## Picking a crystal by its electron affinity from among films with (001) faces

Which of 14 films with (001) faces has an electron affinity of 5.233 eV, within 0.200 eV? I calculated the electron affinity with HSE06@PBE in GPAW 26.7.0, one candidate at a time. I used crystal structures that had already been relaxed with PBE. For each candidate, the band gap is known from earlier calculations. Here are the values.

```json
[
  {"candidate": "ZrSiO4(001)", "crystal structure": "I4_1/a", "film": "5.3 Å", "band gap (eV)": 6.119},
  {"candidate": "Ag2CO3(001)", "crystal structure": "P2_1/m", "film": "15.0 Å", "band gap (eV)": 2.132},
  {"candidate": "Si2SnO6(001)", "crystal structure": "C2/c", "film": "10.2 Å", "band gap (eV)": 3.041},
  {"candidate": "Mg3Si3S2O7(001)", "crystal structure": "–", "film": "7 Å, S at the surface", "band gap (eV)": 2.874},
  {"candidate": "Ba2HfO4(001)", "crystal structure": "I4/mmm", "film": "20.3 Å", "band gap (eV)": 4.002},
  {"candidate": "SrMoO4(001)", "crystal structure": "I4_1/a", "film": "6.1 Å", "band gap (eV)": 5.659},
  {"candidate": "SiO2(001)", "crystal structure": "rutile", "film": "4.0 Å", "band gap (eV)": 3.823},
  {"candidate": "BaO2(001)", "crystal structure": "I4/mmm", "film": "13.8 Å", "band gap (eV)": 4.069},
  {"candidate": "TaAlO4(001)", "crystal structure": "P2/c", "film": "9.9 Å", "band gap (eV)": 4.825},
  {"candidate": "NaF(001)", "crystal structure": "rock salt", "film": "7.0 Å", "band gap (eV)": 7.608},
  {"candidate": "AlGaS3(001)", "crystal structure": "C2/m", "film": "6.9 Å", "band gap (eV)": 2.855},
  {"candidate": "MgZnO2(001)", "crystal structure": "I4_1/amd", "film": "8.6 Å", "band gap (eV)": 2.948},
  {"candidate": "Li2CO3(001)", "crystal structure": "C2/c", "film": "5.8 Å", "band gap (eV)": 6.661},
  {"candidate": "TaNO(001)", "crystal structure": "P2_1/c", "film": "5.2 Å", "band gap (eV)": 3.072}
]
```

Earlier results offer a useful hint for films with (001) faces. Those with a larger band gap mostly have a smaller electron affinity, so I chose with that in mind. I began with TaAlO4(001) and got 3.190 eV. The result is below the target, so I picked AlGaS3(001), whose band gap is smaller at 2.855 eV. It gives 4.482 eV. Since the value is too low, I chose Ag2CO3(001), with a band gap of 2.132 eV, which is smaller. The result is 5.151 eV. With this, the search is over: this crystal is the one I was after.